### Selecting a crystal from the crystals that contain sulfur by its effective electron mass

Calculations with GPAW at the PBE level were carried out candidate by candidate to find which of 9 crystals that contain sulfur has an effective electron mass of 0.59 mₑ within 0.03 mₑ. Structural relaxation preceded these calculations and was done with r2SCAN. From earlier calculations, the minimum direct gap is available for all candidates. These values are listed below.

| candidate | structure | minimum direct gap (eV) |
|---|---|---|
| Ca2SO | P4/mmm | 2.33 |
| Bi5Sb3S12 | Pm | 1.36 |
| Al2Hg3S6 | R3 | 1.14 |
| Pb6TeSe3S2 | P2 | 0.52 |
| Zn4CdSe4S | Imm2 | 1.24 |
| ZrP2S6 | Fdd2 | 2.03 |
| MgCd2SnS4 | P3m1 | 1.43 |
| Pb2TeS | Pmm2 | 0.54 |
| ZnBe5Cd3Hg3S12 | P31m | 0.81 |

Since earlier results for crystals that contain sulfur show that a larger minimum direct gap mostly goes with a larger effective electron mass, the candidates are chosen with this in mind.

1. A first calculation for Zn4CdSe4S gives 0.10 mₑ.
2. Being too low, this led us to a candidate with a larger minimum direct gap, namely ZrP2S6 (2.03 eV), for which the calculation gives 1.65 mₑ.
3. On a linear estimate, the target should be met at a minimum direct gap near 1.49 eV. MgCd2SnS4, with a minimum direct gap of 1.43 eV, is the nearest of the remaining crystals and gives 0.82 mₑ.
4. On a linear estimate from the two most recent results, the target corresponds to a minimum direct gap near 1.26 eV. The closest remaining candidate is Bi5Sb3S12, at 1.36 eV. Its result is 0.39 mₑ.

The search therefore concludes without finding a suitable crystal. According to the guiding rule and the values obtained so far, the minimum direct gap of the wanted crystal should lie between 1.36 eV and 1.43 eV, but every untried candidate lies outside this window. The nearest value, 0.39 mₑ, was found for Bi5Sb3S12.